The question is which of 8 crystals of space group Pnnm has a density within 0.10 g/cm³ of 6.13 g/cm³. Calculations with PBE in VASP are made for one candidate after another. Each candidate's mean atomic mass is already available. The values are given below.

```
candidate	mean atomic mass (u)
MnS2	40
CoNiSn2	89
CoNiAs2	67
OsAs2	113
NiCuSn2	90
FeP2	39
CuAs2	71
RuSb2	115
```

Earlier results for crystals of space group Pnnm point to a relation between mean atomic mass and density. A higher mean atomic mass mostly comes with a higher density. The search is guided by this relation.

The first candidate is OsAs2. Its density comes out as 10.80 g/cm³. Since the result is too high, MnS2 is chosen next for its lower mean atomic mass of 40 u. It yields 4.65 g/cm³. Line through the last two results: mean atomic mass ≈ 58 u. Nearest candidate left is CoNiAs2 at 67 u. It gives 7.86 g/cm³. The search ended after three runs without a match. The results so far and the rule that guided the search place the wanted crystal at a mean atomic mass between 40 u and 67 u. None of the untried candidates has a mean atomic mass in that interval. The closest result was that of MnS2, at 4.65 g/cm³.